Using PySCF 2.15.1 with PBEsol, candidates from 10 crystals that contain iodine are calculated one by one until the band gap matches 3.9 eV within 0.1 eV. Each candidate's mean atomic mass is given below. It does not need to be calculated:

| candidate | structure | mean atomic mass (u) |
|---|---|---|
| K6ICl5 | Cmmm | 44.9 |
| CsGeI3 | R3m | 117.2 |
| Cs2Pb2I2BrCl3 | Pmmm | 112.0 |
| K2PtI3Br | Amm2 | 104.8 |
| Cs2Pb2IBr2Cl3 | Pmm2 | 107.3 |
| Cd4P6ICl | C2 | 66.5 |
| LiI | rock salt | 66.9 |
| K4I3Br | Pm-3m | 77.1 |
| La3GeI5 | P-1 | 124.9 |
| KIO3 | P2_1/m | 42.8 |

In earlier results for crystals that contain iodine, crystals with a higher mean atomic mass mostly show a smaller band gap. That is the rule used here to select candidates.

Starting with LiI, the result is 4.2 eV. Too high. A higher mean atomic mass is needed, so K4I3Br (77.1 u) is next, giving 3.9 eV. The search among the candidates therefore ends with this crystal, whose result lies within the tolerance.